The biaxial strain in the (001) plane is varied for TaTe4 (P4/mcc). The aim is a minimum optical phonon frequency of 51.8 cm⁻¹, with a tolerance of 0.4 cm⁻¹. UPET 0.3.1 computes each run with PET-MAD-S 1.6. We can run the calculation at -3.6, -2.4, -1.2 and 0 %, and at no other setting.

At 0 %, the first run yields 60.0 cm⁻¹.

An extreme setting was tried first. The value there is too high. Only one direction is left open. Setting -2.4 % is run next. It yields 53.6 cm⁻¹.

From the last two runs, a straight line gives about -3.1 %. We take -3.6 %, the nearest setting. It returns 51.8 cm⁻¹.

That lies within the tolerance. The search took three runs.

Each run described above appears once in the next table. The rows follow the order of the calculations.

| strain (%) | min. optical phonon at Γ (cm⁻¹) |
|---|---|
| 0 | 60.0 |
| -2.4 | 53.6 |
| -3.6 | 51.8 |